## Choice of a crystal among crystals that contain cobalt by Fermi velocity

Of 9 crystals that contain cobalt, one is sought whose Fermi velocity comes to 3.6 ×10⁵ m/s, within 0.1 ×10⁵ m/s. Each candidate is calculated in turn with BLYP in SIESTA.

For each candidate, the mean atomic mass is already available:

| candidate | mean atomic mass (u) |
|---|---|
| AlCo3 (Immm) | 50.9 |
| CoRu (CsCl type) | 80.0 |
| Co3Pd (C2/m) | 70.8 |
| CoRu3 (Pmm2) | 90.5 |
| CoNi (NiAs type) | 58.8 |
| Co3Cu (C2/m) | 60.1 |
| CoAgO2 (P4/mmm) | 49.7 |
| CoCu (NiAs type) | 61.2 |
| TiCo (CsCl type) | 53.4 |

For crystals that contain cobalt, earlier results link a higher mean atomic mass to a higher Fermi velocity in most cases. The choice of the next candidate follows this trend.

1. The first candidate is TiCo, with a Fermi velocity of 3.2 ×10⁵ m/s.
2. This is too low, so the next candidate has a higher mean atomic mass: CoCu, at 61.2 u. It gives 3.3 ×10⁵ m/s.
3. A linear estimate from the last two results points to a mean atomic mass of about 84.6 u. The closest remaining candidate is CoRu, at 80.0 u, which gives 2.9 ×10⁵ m/s.
4. Against the rule of thumb, CoRu moved the result away from the target. The mean atomic mass alone does not decide the outcome. Since the value lies below the target, CoRu3 is chosen next for its higher mean atomic mass of 90.5 u. It yields 3.6 ×10⁵ m/s.

This crystal meets the target of 3.6 ×10⁵ m/s within the tolerance and is the one that was looked for.